Calculations with r2SCAN in VASP 6.6.1 are used to find the biaxial strain in the (001) plane at which the density of Ta2Nb2V3N7 (C2/m) matches 9.368 g/cm³, with a tolerance of 0.020 g/cm³. Runs were possible at -1.2, 0, +1.2 and +2.4 % only, and the discussion below is confined to these settings.

Beginning at 0 %, the first run returns 9.468 g/cm³. At +1.2 %, the calculation gives 9.367 g/cm³. This setting was selected because the preceding value was too high and because stretching a crystal usually lowers its density. With this result, the target of 9.368 g/cm³ is met within the tolerance, and the search concludes after two runs. An interpolation between the runs places the exact value of 9.368 g/cm³ at approximately +1.19 %.